**A target mean nearest-neighbour distance among crystals of two elements**

Here the question is which of 12 crystals of two elements has a mean nearest-neighbour distance of 2.55 Å, within 0.04 Å. To answer it, I calculate the mean nearest-neighbour distance with PET-OMAD-S in UPET, one crystal at a time. As a guide, here is the known mean atomic mass of each candidate.

| candidate | mean atomic mass (u) |
|---|---|
| Ni3Sn (Pmmn) | 74 |
| HgS (P4_2/mnm) | 116 |
| SnBr2 (rutile) | 93 |
| Cu3Sn (P-6m2) | 77 |
| HfW (CsCl type) | 181 |
| PtTe (P4_2/mmc) | 161 |
| Al2O3 (R3m) | 20 |
| GeSb (rock salt) | 97 |
| KBr (CsCl type) | 60 |
| Y2O3 (P-3m1) | 45 |
| CrN (NiAs type) | 33 |
| AlCu (C2/m) | 45 |

Earlier results on crystals of two elements link a higher mean atomic mass to a larger mean nearest-neighbour distance in most cases, and I rely on that when picking candidates.

My first calculation is for AlCu, and it gives 2.45 Å. That is too low, so I turn to a crystal with a higher mean atomic mass: Ni3Sn, whose mean atomic mass is 74 u. It gives 2.52 Å. This candidate is the one I wanted, found after two runs.